**Finding a suitable net spin moment per atom among films with (110) faces that contain palladium**

One by one, 11 films with (110) faces that contain palladium are calculated with PBE in VASP, with the goal of finding a net spin moment per atom of 0.777 μB within 0.060 μB. As a starting point, the following table gives the mean nearest-neighbour distance of each candidate, taken from earlier calculations.

| candidate | crystal structure | film | mean nearest-neighbour distance (Å) |
|---|---|---|---|
| Ni5Pd2(110) | – | 9 Å, Pd at the surface | 2.4769 |
| NiAu2Pd(110) | P4/mmm | 8.3 Å | 2.6685 |
| MnCoNiPd(110) | Pmm2 | 4.3 Å | 2.4444 |
| FePd(110) | P4/mmm | 3.8 Å | 2.5409 |
| Ni2Pd7(110) | – | 12 Å, Ni at the surface | 2.5950 |
| MnCoPd2(110) | Pmmm | 6.7 Å | 2.6097 |
| Co2Pd7(110) | – | 12 Å, Co at the surface | 2.5921 |
| MnCo2Pd(110) | P4mm | 5.8 Å | 2.4599 |
| NiAg2Pd(110) | Pmmm | 4.6 Å | 2.6307 |
| Fe2PdPt(110) | P4/mmm | 3.8 Å | 2.5648 |
| NiPd(110) | P4/mmm | 9.6 Å | 2.5809 |

Earlier results for films with (110) faces that contain palladium show that those with a larger mean nearest-neighbour distance mostly have a smaller net spin moment per atom. This trend guides the choice among the candidates.

We begin with Ni2Pd7(110), for which the calculation gives 0.483 μB. Being below the target, this result leads us to Fe2PdPt(110), which has a smaller mean nearest-neighbour distance of 2.5648 Å. The calculation returns 1.765 μB. A linear estimate from the last two results suggests a mean nearest-neighbour distance near 2.5881 Å. The closest remaining candidate is Co2Pd7(110), with 2.5921 Å, which yields 0.754 μB. Since this result falls within the tolerance, this is the crystal that was sought, found after three runs.